At which strain along [001] under uniaxial stress does the density of ScAuSn (half-Heusler) reach 8.516 g/cm³, within 0.006 g/cm³? This is answered here by calculations with RPBE in GPAW 26.7.0. For reference, the available settings are -1.5, 0, +1.5 and +3 %, and no others.

A first run is made at 0 %. The result is 8.478 g/cm³.

So far the result is too low, and stretching a crystal usually lowers its density. The search therefore continues with -1.5 %, and the value becomes 8.518 g/cm³.

That is close enough to the target of 8.516 g/cm³, and the search stops here.

An interpolation between the runs places an exact value of 8.516 g/cm³ at roughly -1.42 %.